The task: find the strain along [001] under uniaxial stress at which Ba2ZrPbO6 (P4/mmm) has a minimum direct gap of 1.04 eV, give or take 0.02 eV. Each trial is an r2SCAN calculation run in the unnamed code. The available settings are limited to -1, 0, +1 and +2 %.

We start at 0 %. The result is 1.29 eV. Since the result is too high and one point says nothing about the trend, we also try -1 %. This gives 1.41 eV. Using a linear estimate through the last two points gives about +2.1 %. The nearest setting is +2 %, and there the value is 1.05 eV. The result falls within the tolerance, so the search is finished after three runs.